We seek the pressure at which the density of La2YScO6 (Amm2) reaches 5.81 g/cm³ within 0.04 g/cm³, using calculations with PBEsol in SIESTA 5.4.2. Computations were restricted to 0, 5, 10 and 15 GPa.

At 10 GPa, the first run yields 6.07 g/cm³.

The result is too high. It is known that pressure raises the density, which points to 5 GPa. The run at 5 GPa gives 5.89 g/cm³.

Continuing in the same direction to 0 GPa gives 5.69 g/cm³, as the last step was not large enough.

Neither 0 GPa nor 5 GPa, which are neighbours among the available settings, gives a result within tolerance, although the target 5.81 g/cm³ lies between their results. Of the two, 5 GPa is closer, with 5.89 g/cm³. A linear estimate places the target at about 3.0 GPa.

The table below gives every run in chronological order.

| pressure (GPa) | density (g/cm³) |
|---|---|
| 10 | 6.07 |
| 5 | 5.89 |
| 0 | 5.69 |